Task: find the share of In replaced by Al at which the volume per atom of In4Sb3N (P-43m) reaches 27.486 Å³, within 0.300 Å³. Calculations with PBEsol in SIESTA 5.4.2 answer this. Runs are possible only at 0, 25, 50, 75 and 100 %.

At 50 %, the first result is 25.909 Å³. That is too low. One run cannot show which way to go, so a second one follows at 75 %. It gives 24.631 Å³. Drawing a straight line through the last two results puts the target at about 19 %. The run at 25 %, the nearest setting, gives 27.542 Å³. That is within the tolerance of the target, so the search ends.